For NaBr (rock salt), we want the thickness of a film with (001) faces that gives a band gap of 4.33 eV within 0.01 eV. Calculations with PBE in FLEUR MaX-R8.1 settle this. The crystal structures were relaxed beforehand with PBEsol. Only the settings 5.9, 8.9, 11.8 and 14.8 Å are available for runs.

At 11.8 Å, the first result is 4.30 eV. This is too low, and one run does not tell us which way to go. A second run at 14.8 Å gives 4.28 eV. The last step went the wrong way, so we turn to 8.9 Å, on the other side. It gives 4.32 eV. This is within the tolerance, so the search ends here.